### Selecting from crystals of space group Imma that contain manganese on the basis of Young's modulus

To find which of 12 crystals of space group Imma that contain manganese reaches a Young's modulus of 173.3 GPa within 6.0 GPa, calculations with MACE-MPA-0 in MACE are made candidate by candidate.

The volume per atom of each candidate is known from earlier calculations and is listed below.

```
candidate	volume per atom (Å³)
HfVMn	15.2
MnCoNiS4	15.3
ZrVMn	15.4
TiVMn	13.9
LaMnCu	18.9
MnFe2Co	11.6
VMnCoS4	16.3
MnFeCoS4	15.1
MnCdGeO4	12.7
CaMnSnO4	14.3
NbVMn	14.4
MnFeNi5Pt	12.0
```

Since earlier results for crystals of space group Imma that contain manganese show a larger volume per atom mostly going with a lower Young's modulus, the candidates are chosen accordingly.

1. To begin with, MnFeCoS4 is calculated and yields 124.2 GPa.
2. The value falls short, so the choice falls on a smaller volume per atom: TiVMn (13.9 Å³) yields 175.0 GPa.

The target of 173.3 GPa is met by TiVMn, which gives 175.0 GPa.